Sought: the biaxial strain in the (0001) plane at which the mean nearest-neighbour distance of In4SeS3 (P-3m1) reaches 2.5702 Å, within 0.0010 Å. This is answered by calculations with r2SCAN+D3(BJ) in VASP. Runs can be performed at the following settings only: -1, 0, +1 and +2 %.

A first run at 0 % gives 2.5517 Å. The value so far is too low. Since stretching a crystal usually moves its atoms apart, +1 % was run next. It gave 2.5610 Å.

The last two runs, joined by a straight line, point to about +2.0 %. At +2 %, the nearest available, 2.5705 Å is obtained. This is within the tolerance of the target, and the search ends.